For Si2GeSn3N8 (Pm), the biaxial strain in the (100) plane that gives a minimum direct gap of 1.430 eV, within 0.006 eV, is sought with LDA calculations in CP2K. Structural relaxation used a different method, r2SCAN. Only the settings -0.75, 0, +0.75 and +1.5 % are available for runs.

At −0.75 %, the result is 1.507 eV.

The first run used the extreme setting and gave a value that is too high, so only settings on one side remain. The next is 0 %, which gives 1.475 eV.

The last two runs, joined by a straight line, point to about +1.05 %. +0.75 % is the closest available and gives 1.432 eV.

The result lies within tolerance, and the search is complete after three runs.